I searched 11 crystals that contain gallium for a Young's modulus of 283.4 GPa, with a tolerance of 10.0 GPa, calculating one candidate at a time with PET-MAD-S 1.6 in UPET 0.3.1. Earlier calculations give the formation energy of each candidate, listed in the table below.

\begin{tabular}{lr}
\hline
candidate & formation energy (eV/atom) \\
\hline
AlGaSbAs (Cm) & -0.35 \\
Sc2AlGaN4 (R3m) & -1.49 \\
GaN (zinc blende) & -0.67 \\
ScAl5Ga2N8 (P-42m) & -1.39 \\
Ga10SbAs2P7 (Pm) & -0.45 \\
Ga2InSbAs2 (Imm2) & -0.32 \\
ScAl2GaN4 (P4mm) & -1.28 \\
Ga2In2Sb3As (Pm) & -0.26 \\
Y5GaN6 (P3m1) & -1.57 \\
AlGa2InSb4 (R3m) & -0.23 \\
GaB2P3 (P3m1) & -0.28 \\
\hline
\end{tabular}

I chose the next candidate using a trend from earlier results: for crystals that contain gallium, a higher formation energy mostly means a lower Young's modulus.

1. I started with Ga2InSbAs2, which gives 78.2 GPa.
2. That is too low. The next candidate has a lower formation energy. It is ScAl2GaN4, at −1.28 eV/atom, and it gives 413.2 GPa.
3. With the value too high, the next candidate is GaN, with a higher formation energy (−0.67 eV/atom). It yields 276.6 GPa.

So this is the crystal I was looking for.